At which pressure the minimum direct gap of CeO2 (CdI2 type) reaches 2.17 eV, within 0.01 eV, is determined below by a series of PBE+D3(BJ) calculations in the unnamed plane-wave code. The available runs are restricted to the settings -1, 0, 0.3, 0.7, 1.5, 3, 5, 7.5 and 10 GPa.

The initial run is made at 0.3 GPa and gives 2.36 eV. The value is too high, but one run alone does not indicate the direction of change, so a second run follows at -1 GPa, giving 2.44 eV. Drawing a straight line through the two most recent results gives about 3.39 GPa for the target. The run at 3 GPa, the nearest available setting, gives 2.27 eV. The last two results, joined by a straight line, reach the target at roughly 5.35 GPa. At 5 GPa, the nearest available setting, the result is 2.22 eV. From the last two runs, a linear estimate puts the target at approximately 7.00 GPa. The next run is therefore at 7.5 GPa, the nearest setting available, and gives 2.18 eV. This lies within the tolerance, and the search is complete after five runs.